We have been determining, by calculation with CHGNet 0.3.0 in the chgnet package, which pressure gives HfN (rock salt) a lattice parameter a of 4.4976 Å to within 0.0020 Å. The calculations could only be carried out at 0, 2, 4, 6 and 8 GPa, so the answer has to be read from these settings.

We began at 0 GPa and obtained 4.5323 Å. Since pressure usually shortens the lattice parameters, and the value found so far was too high, the search shifted to 4 GPa, where the result was 4.5084 Å. The last two runs, joined by a straight line, point to about 5.8 GPa. At 6 GPa, the nearest setting we could use, the calculation gave 4.4977 Å. That is close enough to the target of 4.4976 Å, and no further runs were needed.